# Hf4CuAu (C2/m): density against biaxial strain in the (001) plane

Goal: the biaxial strain in the (001) plane where Hf4CuAu (C2/m)'s density comes to 14.298 g/cm³, within 0.020 g/cm³. Calculations are done with PBEsol in CP2K 2026.2. The available settings are -3, -2, -1 and 0 %, and no others.

First run: -3 %. Result: 14.597 g/cm³. The current value is too high. Physics tells us that stretching a crystal usually lowers its density. This points to -1 %, which gives 14.293 g/cm³. This meets the target 14.298 g/cm³. No further runs are needed.